Here we want to know what pressure brings the volume per atom of KLaO2 (R-3m) to 17.5 Å³, within a tolerance of 0.1 Å³. Each step is a calculation with r2SCAN using VASP. For this question, the allowed settings are 0, 2.5, 5 and 7.5 GPa. A run at any other setting is not possible.

The first calculation, at 0 GPa, gives 18.5 Å³. So far the value is too high. Since pressure lowers the volume per atom, the next setting should lie on the side this points to, so we try 2.5 GPa. It gives 17.9 Å³. From the last two runs, a linear estimate puts the target at roughly 4.2 GPa. We take 5 GPa, the nearest available setting, and obtain 17.4 Å³. That is within the tolerance of the target, so the search is finished.